Finding the right formation energy among crystals of space group C2

Looking for a formation energy of -2.852 eV/atom within 0.100 eV/atom among 13 crystals of space group C2, calculating one candidate at a time with MACE-MPA-0 in MACE 0.3.16. Each candidate's mean nearest-neighbour distance is known from previous calculations and listed below.

<table>
<tr><th>candidate</th><th>mean nearest-neighbour distance (Å)</th></tr>
<tr><td>ScGaSi2O7</td><td>1.7133</td></tr>
<tr><td>CdSi2PbO7</td><td>1.7470</td></tr>
<tr><td>HfSiGe2O8</td><td>1.7211</td></tr>
<tr><td>SiO2</td><td>1.6278</td></tr>
<tr><td>TaGaAs</td><td>2.6432</td></tr>
<tr><td>Na8Ti3SnO12</td><td>2.1057</td></tr>
<tr><td>Ti2SnO6</td><td>1.8367</td></tr>
<tr><td>ZrHf2Si2GeN8</td><td>1.8167</td></tr>
<tr><td>Ti2GaSeS2</td><td>2.4834</td></tr>
<tr><td>AuPd5C2</td><td>2.0983</td></tr>
<tr><td>Au10SnBi</td><td>2.9205</td></tr>
<tr><td>MgZn2CdO4</td><td>2.0074</td></tr>
<tr><td>Al2In2S5O</td><td>2.2788</td></tr>
</table>

The choice is guided by earlier results for crystals of space group C2, where a larger mean nearest-neighbour distance mostly came with a higher formation energy.

We started with CdSi2PbO7. Its formation energy comes out at -2.102 eV/atom. Since the value exceeds the target, the next candidate is SiO2, whose mean nearest-neighbour distance is smaller at 1.6278 Å. Its result is -2.942 eV/atom. So this crystal is the one the search was after. Done after two runs.